Target: a minimum direct gap of 1.858 eV, within 0.020 eV, for CaZn2P2 (P-3m1). Setting varied: pressure. Method: rSCAN in VASP 6.6.1. Before these calculations, all structures had been relaxed with PBEsol. Only the settings 0, 5, 10 and 20 GPa can be computed.

A first calculation at 0 GPa returns 1.486 eV. Since the first run sat at the edge of the available settings and fell short of the target, the search can move in one direction only. 5 GPa comes next and yields 1.615 eV. By a linear estimate the target lies at about 14.4 GPa. The run at 10 GPa, the nearest setting, gives 1.714 eV. A straight line through the last two runs reaches the target at about 17.3 GPa. The nearest available setting, 20 GPa, gives 1.854 eV. That result meets the target of 1.858 eV within the tolerance. The search stops after four runs.